Among 9 crystals that contain nickel, one with a density of states near the Fermi level of 0.7 states/eV per atom is sought. The tolerance is 0.1 states/eV per atom. Calculations use LDA (VWN) in FLEUR MaX-R8.1 and cover one candidate per run. The crystal structures had been relaxed with PBE before these calculations. The candidates and their known mean atomic masses are as follows.

```
candidate   structure  mean atomic mass (u)
MnFe2CoNi2       P2/m                 57.16
CoNiPd          P-6m2                 74.68
MnNi2Au          Pmm2                 92.32
Ni2Ru3          P-3m1                 84.12
NiPtSi2        Pmc2_1                 77.49
Ni4Si3Ge           Pm                 48.96
Co2NiAg        P4/mmm                 71.11
Co3NiPt4        Im-3m                126.98
Al4NiPd        P4/mmm                 45.51
```

Earlier results for crystals that contain nickel show a trend. Those with a higher mean atomic mass mostly have a higher density of states near the Fermi level. This guides the choice of candidates.

Run 1: Co3NiPt4. Result: 1.9 states/eV per atom. The last result is too high. A crystal with a lower mean atomic mass is next. This is CoNiPd, with a mean atomic mass of 74.68 u. It gives 1.4 states/eV per atom. The value lies above the target. So the next candidate should have a lower mean atomic mass. Ni4Si3Ge is chosen, at 48.96 u. Its result is 0.3 states/eV per atom. The last two results define a straight line. It reaches the target near a mean atomic mass of 58.31 u. MnFe2CoNi2 is the nearest candidate left, at 57.16 u. It gives 0.9 states/eV per atom. Outcome: no crystal found. Range expected for the mean atomic mass: 48.96 u to 57.16 u. This range follows from the results so far and the search rule. No untried candidate lies within it. Closest result: 0.9 states/eV per atom, obtained for MnFe2CoNi2. Runs made in total: four runs.